Suppose we need the mean nearest-neighbour distance of ScAlGa2N4 (P3m1) to be 1.7023 Å, within 0.0100 Å. We find the share of Ga replaced by B that achieves this by calculating with PBEsol in the unnamed code at one setting after another. The calculations can only be run at the following settings: 0, 16.7, 66.7, 83.3 and 100 %.

A first run at 0 % returns 1.9479 Å. We started at the edge of the range of settings. That result was too high, which left only the settings on one side as candidates. Of these, 66.7 % came next, with a result of 1.7242 Å. We are closer but not there yet. Continuing in the same direction to 83.3 %, we find 1.6963 Å. This result meets the target within the tolerance, so we stopped the search at this point. Interpolated between the runs we have, a value of exactly 1.7023 Å lies at about 79.7 %.